### Locating a target band gap among crystals that contain nitrogen

Among 14 crystals that contain nitrogen, the one with a band gap of 0.8 eV, within 0.2 eV, was sought. The band gap was calculated for one candidate at a time at the LDA level with the unnamed plane-wave code.

Values of the volume per atom are available from earlier calculations for all candidates and are collected in the following table.

```
candidate	structure	volume per atom (Å³)
MgPH6NO5	Pmn2_1	8.0
GaN	P6_3/mmc	10.9
GeCN2	R-3m	12.5
AlN	rock salt	8.1
VN2	I4/mcm	7.3
Ta2N	P-31m	12.8
Hf2N	rutile	14.7
ZrAl3N4	P4/mmm	9.3
Si3N4	P6_3/m	10.3
Si3N4	Fd-3m	8.1
Cu3N	Pm-3m	12.9
BN	R3m	8.7
GdN	WC type	14.7
SiN2	I-42d	16.2
```

Among crystals that contain nitrogen, a larger volume per atom has been found in earlier results to go mostly with a smaller band gap, and the selection was guided accordingly.

The search was started with Ta2N, giving 0.0 eV. As the value was too low, GaN was taken next because of its smaller volume per atom of 10.9 Å³. A value of 1.7 eV was obtained. A straight line through the last two results put the target at a volume per atom of about 11.9 Å³. Of the candidates left, GeCN2 came nearest, at 12.5 Å³, and gave 0.8 eV. Since this result lies within the tolerance, the search was concluded with this crystal.